Crystals that contain lithium: screening by volume per atom

Search among 14 crystals that contain lithium for a volume per atom of 25.1 Å³, tolerance 0.6 Å³. Each candidate run separately with PBEsol in VASP 6.6.1.

Candidates and their mean atomic mass, known in advance:

\begin{tabular}{lrr}
\hline
candidate & structure & mean atomic mass (u) \\
\hline
LiGaSnS4 & I-4 & 46.23 \\
Li3Bi & I4/mmm & 57.45 \\
LiVF3 & R3c & 22.98 \\
Li2TlAu & F-43m & 103.81 \\
LiYTi2O6 & Pmn2\_1 & 28.76 \\
Li2MoGeS6 & R3 & 37.48 \\
RbNaLi2Se4 & P-6m2 & 54.78 \\
Li3Nd2Ag & R-3m & 69.53 \\
LiNbS2 & P6\_3/mmc & 40.99 \\
NaLiSi4N6 & Cm & 18.86 \\
LiSc2NbO6 & Pm & 28.58 \\
Li3TaSe3S & R3m & 58.84 \\
Li2AuBi & F-43m & 104.96 \\
LiScO2 & I4\_1/amd & 20.97 \\
\hline
\end{tabular}

For crystals that contain lithium, a higher mean atomic mass mostly goes with a larger volume per atom. That is from earlier results. We use it to pick the next candidate.

1. Began with Li3TaSe3S, which gives 29.2 Å³.
2. Too high. Next comes Li2MoGeS6, whose mean atomic mass is lower at 37.48 u. Its result is 18.7 Å³.
3. Linear estimate for mean atomic mass: 50.50 u. LiGaSnS4 is closest among those left, with 46.23 u. Value 22.7 Å³.
4. From the last two results, a straight line points to a mean atomic mass of about 51.48 u. Ran RbNaLi2Se4 (54.78 u): 25.0 Å³.

This crystal is the one we wanted. Search done after four runs.